Tuning the volume per atom of Al (fcc) by share of Al replaced by In

At what share of Al replaced by In does Al (fcc) have a volume per atom of 23.922 Å³, to within 0.500 Å³? I find out with calculations in the unnamed code, using r2SCAN. I can only run calculations at the following settings: 0, 25, 50, 75 and 100 %.

At 25 % the result is 18.487 Å³. This lies too low, but from one point I cannot tell which way the setting should move. A second run at 0 % gives 15.926 Å³. A linear estimate from the last two runs puts the target near 78 %. I run at 75 %, the closest available setting, and get 23.992 Å³. With this value inside the tolerance, the search is complete after three runs.